Which of the crystals that contain niobium meets a target mean nearest-neighbour distance

Here the question is which of 14 crystals that contain niobium reaches a mean nearest-neighbour distance of 2.5098 Å, within 0.0300 Å. We answer it by calculating one candidate after another with r2SCAN+rVV10 in VASP 6.6.1. We already know the mean atomic mass of every candidate and list it below.

\begin{tabular}{lr}
\hline
candidate & mean atomic mass (u) \\
\hline
Zr2TaNbN4 (Pmm2) & 64.04 \\
TiNbAl2 (P4/mmm) & 48.68 \\
NbW3Se8 (P-6m2) & 106.35 \\
NbAu2 (I4/mmm) & 162.28 \\
ScNbF8 (Amm2) & 28.98 \\
HfTaNb2C2 (P3m1) & 94.88 \\
HfTa2NbN4 (P2/m) & 86.17 \\
NbS2 (R-3m) & 52.34 \\
NbRu (CsCl type) & 96.99 \\
Nb2TeS3 (P3m1) & 68.27 \\
NbO2 (rutile) & 41.63 \\
NbWS4 (C2/m) & 67.50 \\
NbW2MoSe8 (Pmm2) & 99.03 \\
TaNb3As2N2 (Cm) & 79.69 \\
\hline
\end{tabular}

The search draws on a trend among crystals that contain niobium: in earlier results, those with a higher mean atomic mass mostly show a larger mean nearest-neighbour distance.

We begin with NbW3Se8 and obtain 2.5502 Å. Too high, so we pick a crystal with a lower mean atomic mass. The choice is NbW2MoSe8, at 99.03 u, which gives 2.5390 Å. With 2.5390 Å, NbW2MoSe8 meets the target after two runs.